## Finding the biaxial strain in the (111) plane that gives LiZnP (half-Heusler) a target volume per atom

The question addressed here is what biaxial strain in the (111) plane gives LiZnP (half-Heusler) a volume per atom of 14.876 Å³, to within 0.040 Å³. Each step is a calculation with PBEsol, carried out in Quantum ESPRESSO. The available settings are limited to -3, -2, -1 and 0 %.

The first run, at −3 %, gives 14.429 Å³. It is known that stretching a crystal usually gives it more volume. As the value at this point was too low, −1 % was chosen next and returned 14.903 Å³. The value is accepted, being within the tolerance, and the search ends. An interpolation between the calculated points places exactly 14.876 Å³ at about −1.11 %.